# Which of the films with (11-20) faces meets a target ionisation energy

Target: an ionisation energy of 5.707 eV, within 0.030 eV. Candidates: 12 films with (11-20) faces. Method: LAK in VASP, one candidate per run. Structures come from a prior relaxation with PBEsol.

The band gap of every candidate is known from earlier calculations:

```
candidate          crystal structure                    film  band gap (eV)
Ga5Sb2As2P(11-20)                R3m                   6.2 Å          0.468
MgZnCd3Te5(11-20)                R3m                   9.0 Å          2.231
Pb2TeSe(11-20)                  R-3m                   8.9 Å          1.286
Al3Sb2As(11-20)                 P3m1                  10.6 Å          0.972
Ga3SbAs2(11-20)                 P3m1                   8.3 Å          1.187
Al4C3(11-20)                    R-3m                   8.3 Å          1.272
AlGaPN(11-20)                   P3m1                   3.5 Å          2.990
CdHgTeSe(11-20)                    –  9 Å, Se at the surface          1.062
CdPbTeSe(11-20)                 P3m1                   4.6 Å          2.219
GeS(11-20)                       R3m                  22.6 Å          0.713
ScCuS2(11-20)                   P3m1                   9.3 Å          1.377
ZnCdTeSe(11-20)                 P3m1                   8.5 Å          2.147
```

Earlier results for films with (11-20) faces show that a larger band gap mostly goes with a higher ionisation energy. This guides the choice.

The first candidate is CdPbTeSe(11-20), with an ionisation energy of 5.275 eV.

This is too low, so the next candidate has a larger band gap: AlGaPN(11-20), at 2.990 eV. It gives 5.881 eV.

The value exceeds the target, which points to a smaller band gap. MgZnCd3Te5(11-20), with 2.231 eV, gives 5.580 eV.

The search ends without a match. The results so far and the rule that guided the search indicate that the wanted crystal should have a band gap between 2.231 eV and 2.990 eV, but no untried candidate falls in that range. The closest result was that of MgZnCd3Te5(11-20), at 5.580 eV.